## Adjustment of biaxial strain in the (0001) plane to reach a chosen maximum zone-centre phonon frequency without LO shift for ZnCdSe2 (P6_3mc)

For ZnCdSe2 (P6_3mc), the biaxial strain in the (0001) plane is sought at which the maximum zone-centre phonon frequency without LO shift comes to 225 cm⁻¹, with a tolerance of 1 cm⁻¹. Each run uses PET-OMat-S as implemented in UPET. The available runs are restricted to the settings -3, -1.5, 0, +1.5 and +3 %.

A first calculation at 0 % gives 221 cm⁻¹.

The value is too low, but one run alone does not indicate the direction of change, so a second run follows at +3 %, giving 215 cm⁻¹.

From the last two runs, a linear estimate puts the target at approximately −2.0 %. The next run is therefore at −1.5 %, the nearest setting available, and gives 225 cm⁻¹.

The result agrees with the target of 225 cm⁻¹ within the tolerance, so no further run is needed.